At which pressure does the lattice parameter a of Sn6As3I2Cl (C2/m) reach 7.424 Å, within 0.005 Å? We answer this with PBE calculations in the unnamed code. Keep in mind that runs can be done at 0, 0.5, 1 and 1.5 GPa and nowhere in between.

At 0 GPa, the first result is 7.487 Å.

The value is too high. Since pressure usually shortens the lattice parameters, the next setting to try is 0.5 GPa, which gives 7.454 Å.

From the last two runs, a linear estimate puts the target at about 0.95 GPa. At 1 GPa, the nearest available setting, the result is 7.422 Å.

That is close enough to the target of 7.424 Å, and we are done after three runs.